### Choosing share of Sb replaced by As to set the bulk modulus of Al3GaSb4 (P-43m)

The aim is to find the share of Sb replaced by As at which Al3GaSb4 (P-43m) has a bulk modulus of 71.06 GPa, to within 0.90 GPa. I use PBEsol in VASP 6.6.1. Runs are available at 0, 25, 50, 75 and 100 % and at no other settings.

Run one, at 75 %: 65.99 GPa. The value is below the target. To find the direction, I run a second point at 100 %, which gives 71.60 GPa. The value is close enough to 71.06 GPa, so I end the search after two runs. Between the runs, an interpolation puts the exact value of 71.06 GPa at about 97.6 %.